We want the strain along [100] under uniaxial stress that brings the volume per atom of Na2ZnS2 (P2_1/c) to 21.025 Å³. A deviation of up to 0.020 Å³ is accepted. The runs use PET-MAD-S 1.6, in UPET 0.3.1. The available settings are -4.5, -3, -1.5 and 0 %. No others can be run.

To begin, we take 0 %. This yields 21.160 Å³. So far the value is too high. Since stretching a crystal usually gives it more volume, the search moves to -1.5 %. The result is 21.038 Å³. This meets the target of 21.025 Å³. We stop here.